### Search among crystals of space group Cmmm that contain germanium for a crystal with a specified shear modulus

From 12 crystals of space group Cmmm that contain germanium, a crystal with a shear modulus of 67 GPa, within 2 GPa, was sought. Each candidate was calculated individually with MACE-MPA-0 in MACE.

The formation energy of each candidate, known from earlier calculations, is listed below.

```
candidate,formation energy (eV/atom)
Mn3CoIr2Ge6,-0.137
GeSnO4,-1.759
SiGeS2O2,-0.981
Mn3Co2IrGe6,-0.180
Mn3Cd2Re3Ge4,0.208
NbGeO4,-2.161
MnCd2Re5Ge4,0.363
Si3GeO8,-2.521
CuGe3Te4,-0.054
CaMgHfGe2,-0.471
Hf3TiGe4,-0.545
Ge3PbO8,-1.511
```

For crystals of space group Cmmm that contain germanium, previous results indicated that a higher formation energy was mostly accompanied by a lower shear modulus. This trend was used to choose the next candidate.

A first calculation for CaMgHfGe2 yielded a shear modulus of 50 GPa.

As the last result was too low, the search moved to a lower formation energy and took SiGeS2O2 (−0.981 eV/atom), giving 58 GPa.

According to a linear estimate, the target corresponded to a formation energy of about −1.555 eV/atom. The next candidate was Ge3PbO8 (−1.511 eV/atom), which gave 96 GPa.

The search ended without a match. From the results obtained and the rule that guided the search, the formation energy of the wanted crystal was expected to lie between −1.511 eV/atom and −0.981 eV/atom, but none of the untried candidates fell in that range. The closest result was that of SiGeS2O2, at 58 GPa.